Finding a crystal with a set minimum direct gap among crystals that contain tin

Which of 8 crystals that contain tin has a minimum direct gap of 0.45 eV, to within 0.07 eV? We calculate the minimum direct gap with LDA in SIESTA, one candidate at a time. Before these calculations, the structures were relaxed with a different method, r2SCAN+rVV10.

We start from the mean atomic mass of the candidates, known in advance and given in the following table.

```
candidate          mean atomic mass (u)
MgSnO2 (P4/nmm)                    43.8
MgSnSe2 (P4/nmm)                   75.2
HfSnO3 (R-3)                       69.0
NbSn2BiO6 (R3)                     63.5
MgSnS2 (P4/nmm)                    51.8
HfPt2SnSe8 (P2/m)                 109.9
MgZnSn2O4 (P4mm)                   48.9
PtSnS4 (C2/m)                      73.7
```

Among crystals that contain tin, a higher mean atomic mass has mostly gone together with a smaller minimum direct gap in earlier results, and this guides our choice. Starting with MgZnSn2O4, we obtain 1.50 eV. Too high, then, and so the next candidate should have a higher mean atomic mass. We take PtSnS4 (73.7 u) and find 1.23 eV. The result is above the target. We therefore try MgSnSe2, with a higher mean atomic mass of 75.2 u, and obtain 0.46 eV. This value is within the tolerance, so this crystal is the one we wanted.